**Locating a prescribed minimum direct gap among crystals of space group Cm**

The task is to identify, among 10 crystals of space group Cm, one with a minimum direct gap of 3.0 eV within 0.1 eV. Calculations with r2SCAN in VASP are carried out for one candidate at a time. Prior to these calculations, the crystal structures had been relaxed with PBEsol.

The known values of mean atomic mass for the candidates are collected in the table below.

```json
[
  {"candidate": "ScGaInN3", "mean atomic mass (u)": 45},
  {"candidate": "Ge3Sn2Te4Se", "mean atomic mass (u)": 104},
  {"candidate": "AlInO3", "mean atomic mass (u)": 38},
  {"candidate": "Al4GaInN6", "mean atomic mass (u)": 31},
  {"candidate": "Ge5Te4S", "mean atomic mass (u)": 91},
  {"candidate": "Ge3PbSe4", "mean atomic mass (u)": 93},
  {"candidate": "HfTiN2O", "mean atomic mass (u)": 54},
  {"candidate": "LiInMoO4", "mean atomic mass (u)": 40},
  {"candidate": "GaAl3N4", "mean atomic mass (u)": 26},
  {"candidate": "Al2GaPN2", "mean atomic mass (u)": 30}
]
```

Within crystals of space group Cm, earlier results suggest that the minimum direct gap is mostly smaller where the mean atomic mass is higher. The candidates are chosen with this in mind.

1. The first candidate is AlInO3, whose minimum direct gap comes out as 2.8 eV.
2. The last result is too low, so a crystal with a lower mean atomic mass was taken next: Al4GaInN6, with a mean atomic mass of 31 u. It gave 2.9 eV.

The result matches the target of 3.0 eV, so this is the crystal that was looked for.